## Tuning the Poisson's ratio of Ca3AsBr3 (Pm-3m) by share of Ca replaced by Sr

Calculations with r2SCAN in GPAW 26.7.0 serve to establish the share of Ca replaced by Sr at which Ca3AsBr3 (Pm-3m) attains a Poisson's ratio of 0.235, within 0.001. The available runs are restricted to the settings 0, 33.3, 66.7 and 100 %.

Starting at 33.3 %, the calculation returns 0.232. The result lies below the target. To establish the direction, a second calculation is carried out at 0 %, which yields 0.227. From the last two runs, a linear estimate puts the target at approximately 53 %. The next run is therefore at 66.7 %, the nearest setting available, and gives 0.235. At 66.7 % the result is 0.235, which meets the target of 0.235. The search took three runs.